# Target band gap for AlGa2In3N6 (Cm) and the pressure that gets there

This search looks for the pressure giving AlGa2In3N6 (Cm) a band gap of 0.788 eV, with a tolerance of 0.010 eV. Each run is a PBEsol calculation in GPAW 26.7.0. The geometries used here come from an earlier relaxation with PBE. Only 0, 4, 8 and 12 GPa are on offer as run settings.

First run at 0 GPa: 0.528 eV.

As the opening run used the end-most setting and the result was too low, the search can only go one way from here. 8 GPa gave 0.716 eV.

The last two runs, joined by a straight line, point to roughly 11.1 GPa. Running at 12 GPa, the nearest available, gives 0.794 eV.

Inside the tolerance, so no further runs are needed. Three runs in all.